## Searching crystals of two elements for one with the wanted elastic constant C44

I looked for one of 16 crystals of two elements with an elastic constant C44 of 23 GPa within 4 GPa, calculating the candidates one by one with LAK in VASP. For each candidate, the volume per atom is known from earlier work, and I've listed it below.

```
candidate	structure	volume per atom (Å³)
ZnO	rock salt	10.1
InAs	zinc blende	30.0
InP	wurtzite	26.7
GaP	zinc blende	21.0
Si3Ge	P-4m2	21.2
HfC	zinc blende	16.2
TiN	rock salt	9.8
GaSb	wurtzite	30.8
GaP	wurtzite	21.0
SnC	zinc blende	16.6
AlP	wurtzite	20.8
TiO2	fluorite	9.4
Mg3Sb2	P-3m1	26.9
WO3	ReO3 type	13.9
GaAs	zinc blende	23.9
AlSb	zinc blende	30.8
```

Within crystals of two elements, earlier results point to a lower elastic constant C44 for those with a larger volume per atom in most cases, so I used that as a guide.

1. First up was TiN, at 164 GPa.
2. That is too high, so the next candidate had a larger volume per atom: GaSb, at 30.8 Å³. It gave 21 GPa.

This crystal fits the target, so no further candidates needed checking.